Finding a target band gap for MgZnO2 (P3m1) by varying the biaxial strain in the (10-10) plane

Our question is simple to state: what biaxial strain in the (10-10) plane brings the band gap of MgZnO2 (P3m1) to 2.29 eV, to within 0.01 eV? Calculations with PBEsol in the unnamed code will tell us. Runs are available at -3, -2, -1 and 0 % and at no other settings.

To begin, we try 0 %. The result is 2.24 eV. The value from the first run, made at the end of the range, is too low. The remaining settings all lie on one side, so -1 % comes next. It yields 2.29 eV. That is within the tolerance, and no further runs are needed.